Finding the thickness of a film with (100) faces at which MgSiO3 (C2/m) reaches a given minimum direct gap

Here it is shown how the thickness of a film with (100) faces can be found at which the minimum direct gap of MgSiO3 (C2/m) equals 3.04 eV to within 0.02 eV. Each run is a calculation with LDA in SIESTA 5.4.2. Before these calculations, the crystal structures had been relaxed with PBEsol. It should be kept in mind that runs are possible at 5.2, 10.3, 15.5 and 20.7 Å and at no other settings.

At 5.2 Å, the first run gives 2.79 eV. The first run was made at an end of the range, and the value obtained was too low. Only the settings on one side therefore remain, so 15.5 Å is tried next. It gives 3.14 eV.

At 5.2 Å and 15.5 Å, one result is above the target and the other below it. A run at 10.3 Å, between the two, gives 3.05 eV. The difference from the target, 3.04 eV, is now within the tolerance, so the search can be ended.